Locating a target film height for CrGeTe3 (single layer) by varying the biaxial strain in its plane

Calculations with MACE, using MACE-MPA-0, are employed to determine the biaxial strain in its plane at which the film height of CrGeTe3 (single layer) equals 3.27 Å to within 0.01 Å. Calculations are, however, available only at 0, +1.2, +2.4 and +3.6 %, so the answer must be drawn from these settings alone.

The calculation at 0 % returns 3.42 Å. At the extreme setting tried first, the value came out too high. This leaves only the settings on one side of it, and of these +1.2 % is the next to be tried, yielding 3.38 Å.

A linear estimate from the last two points places the target near +4.5 %, so the next run is at +3.6 %, the closest setting available. It gives 3.28 Å. The result lies within the tolerance, so no further runs are needed.